Using the unnamed code at the PBEsol level, I search for the biaxial strain in its plane that brings the mean nearest-neighbour distance of HfTaSe3S (single layer) to 2.526 Å, with a tolerance of 0.001 Å. I could only run calculations at -1.6, -0.8, 0, +0.8 and +1.6 %, so the answer is restricted to these settings.

At 0 %, the first calculation yields 2.535 Å.

At this point my result was too high. It is known that stretching a crystal usually moves its atoms apart, so the next setting I chose was −1.6 %, and it yielded 2.526 Å. This matches the target of 2.526 Å within the tolerance, so I stopped the search after two runs.